One candidate at a time, HSE06 calculations in the unnamed code give the transverse speed of sound of 11 crystals that contain magnesium until one reaches 1.982 km/s, within 0.080 km/s.

Already at hand is the mean atomic mass of every candidate:

```
candidate  structure  mean atomic mass (u)
BaMgSi3        I-4m2                  49.2
BaMgGa3        I-4m2                  74.2
MgSc3O         Pm-3m                  35.0
MgSb2O6         C2/m                  40.4
Mg2Cd3S5       I-4m2                  54.6
Mg2Cd3Te5      I-4m2                 102.4
Y3Mg2Sn        P-3m1                  72.3
Mg2Cd3Se5      I-4m2                  78.1
MgZrN2          P3m1                  35.9
Y3MgN          Pm-3m                  61.0
MgScCu2      Heusler                  49.1
```

For crystals that contain magnesium, a higher mean atomic mass has mostly come with a lower transverse speed of sound in earlier results, and the choice uses this. A first run on MgZrN2 returns a transverse speed of sound of 3.982 km/s. The last result is above the target, so the search moves to a higher mean atomic mass. Mg2Cd3Se5, with 78.1 u, gives 1.903 km/s. That matches 1.982 km/s within the tolerance, so this is the crystal.